At what biaxial strain in the (100) plane does the volume per atom of Hf2CN (Pmmn) reach 11.6 Å³ within 0.1 Å³? Runs with optB88-vdW in CP2K 2026.2 settle this. Calculations are available only at -2.4, -1.6, -0.8 and 0 %, so the answer must be chosen from these settings.

The first run, at 0 %, gives 12.1 Å³. Because stretching a crystal usually gives it more volume, a value that is too high calls for a move to -1.6 %. That setting gives 11.8 Å³. The last two points, joined by a straight line, meet the target at roughly -2.67 %. The closest available setting is -2.4 %, with a result of 11.6 Å³. The target of 11.6 Å³ is thereby reached within the tolerance, after three runs in total.